**Target minimum direct gap in crystals of space group R3m that contain nitrogen**

Which of 8 crystals of space group R3m that contain nitrogen has a minimum direct gap of 1.5 eV, within 0.1 eV? The minimum direct gap is calculated with vdW-DF-cx in SIESTA, one candidate at a time. All structures come from an earlier relaxation with PBEsol.

Each candidate's mean atomic mass is already available. The table shows it:

<table>
<tr><th>candidate</th><th>mean atomic mass (u)</th></tr>
<tr><td>CaAsCN</td><td>35.3</td></tr>
<tr><td>GaAlN2</td><td>31.2</td></tr>
<tr><td>CaPCN</td><td>24.3</td></tr>
<tr><td>InAlN2</td><td>42.5</td></tr>
<tr><td>AlBN2</td><td>16.5</td></tr>
<tr><td>YSc3Al3N7</td><td>28.8</td></tr>
<tr><td>CaSbCN</td><td>47.0</td></tr>
<tr><td>B2PN</td><td>16.7</td></tr>
</table>

Among crystals of space group R3m that contain nitrogen, those with a higher mean atomic mass mostly have a smaller minimum direct gap. We use this trend to choose the next candidate.

1. For the first candidate, CaPCN, the minimum direct gap is 1.7 eV.
2. Since the result is too high, the next choice is GaAlN2, with a higher mean atomic mass of 31.2 u. The calculation gives 2.7 eV.
3. Contrary to the rule of thumb, GaAlN2 moved the result away from the target. The mean atomic mass does not account for everything. More candidates follow. Since the result is too high, the next choice is InAlN2, with a higher mean atomic mass of 42.5 u. The calculation gives 0.7 eV.
4. The last two results, joined by a straight line, suggest a mean atomic mass of about 38.0 u. Next is CaAsCN, whose mean atomic mass of 35.3 u comes nearest. It gives 1.5 eV.

This is within the tolerance. The search is complete.